### Locating the strain along [100] under uniaxial stress that gives CaMgF4 (Cmmm) a chosen volume per atom

Target: a volume per atom of 13.44 Å³ for CaMgF4 (Cmmm), within 0.01 Å³. The setting varied is strain along [100] under uniaxial stress, and each run uses PBEsol in Quantum ESPRESSO 7.5. Runs can be performed only at 0, +1.2, +2.4 and +3.6 %.

A first run at 0 % yields 13.27 Å³. Because stretching a crystal usually gives it more volume, a value that is too low points towards +1.2 %. That setting yields 13.35 Å³.

From the last two runs, a linear estimate places the target at roughly +2.5 %. The run at +2.4 %, the nearest setting, yields 13.44 Å³. That is close enough to 13.44 Å³, and the search finishes here.